We searched for the strain along [1-100] under uniaxial stress that gave ZrWMo4N6 (P3m1) a mean nearest-neighbour distance of 2.151 Å, within 0.001 Å. The calculations used PBEsol in VASP. Runs were possible only at -2.4, -1.2, 0, +1.2 and +2.4 %.

First we tried 0 %. That gave 2.163 Å.

So far the result was too high. It is known that stretching a crystal usually moves its atoms apart. That pointed to -2.4 % as the next setting. The run gave 2.152 Å. That met the tolerance. The search was over after two runs.